At what pressure does the density of InAuO (Cmme) reach 10.012 g/cm³, within 0.090 g/cm³? We answer this with r2SCAN calculations in GPAW. Calculations can only be run at the following settings: 0, 3, 6, 9 and 12 GPa.

A first calculation at 0 GPa yields 8.916 g/cm³. At this stage the value is too low. Given that pressure raises the density, the next setting is 6 GPa, at 10.034 g/cm³. This is close enough to 10.012 g/cm³, and the search ends after two runs. By interpolation, the value 10.012 g/cm³ itself lies at about 5.88 GPa.